# Finding the pressure that gives Al (fcc) a chosen volume per atom

The volume per atom of Al (fcc) depends on the pressure. We look for the pressure that gives 15.5 Å³, within 0.1 Å³. For this we run PBEsol calculations in Quantum ESPRESSO 7.5. The runs are limited to 0, 4, 8, 12 and 16 GPa.

A first run at 0 GPa gives 16.2 Å³.

So far the result is too high. Since pressure lowers the volume per atom, we move to 8 GPa. The result is 14.9 Å³.

A straight line through the last two runs reaches the target at about 4.3 GPa. The nearest available setting is 4 GPa. It gives 15.5 Å³.

The result agrees with 15.5 Å³ within the tolerance. The search ends after three runs.